# Choosing among crystals of three elements to match a set minimum direct gap

We want to find, among 9 crystals of three elements, one with a minimum direct gap of 4.0 eV, give or take 0.1 eV. Candidates are calculated one after another with HSE06@PBE in GPAW 26.7.0. Structures were not relaxed in these runs but taken from a prior relaxation with r2SCAN. The table below gives the mean atomic mass of each candidate, which is already known.

\begin{tabular}{lrr}
\hline
candidate & structure & mean atomic mass (u) \\
\hline
Ag2PbO2 & I4\_1/amd & 91 \\
Zn3SeS2 & Imm2 & 57 \\
Si3Ge3N8 & Imm2 & 30 \\
K2SnCl6 & P2\_1/c & 46 \\
CaGe6N8 & Imm2 & 39 \\
InBO3 & R-3c & 35 \\
Al2AsP & P-4m2 & 40 \\
Cs3AuSe & P6\_3/mmc & 135 \\
K3SiH7 & P4/mbm & 14 \\
\hline
\end{tabular}

Earlier results for crystals of three elements show that those with a higher mean atomic mass mostly have a smaller minimum direct gap, which guides the choice.

A first calculation, for Zn3SeS2, yields a minimum direct gap of 2.8 eV. This is below the target, so we move to a crystal with a lower mean atomic mass, namely Si3Ge3N8 (30 u), which gives 3.4 eV. The result is too low. Choosing a lower mean atomic mass, we take K3SiH7, whose mean atomic mass is 14 u, and get 4.1 eV. This is the crystal we were looking for, so the search ends here.